Which biaxial strain in the (001) plane gives TiRu3O8 (Immm) a volume per atom of 10.79 Å³, within 0.03 Å³? Runs with PBE in VASP are used to find it. Runs are available only at -0.8, 0, +0.8 and +1.6 %.

Run one is at 0 % and gives 10.74 Å³. The last result was too low. The next setting was chosen on the side indicated by a known effect. That effect is that stretching a crystal usually gives it more volume. With +0.8 %, the value is 10.87 Å³. No setting meets the target of 10.79 Å³. The two neighbouring settings 0 % and +0.8 % give results on either side of it. Both miss the tolerance. The best available setting is 0 %, which gives 10.74 Å³. Linear interpolation puts the target near +0.31 %.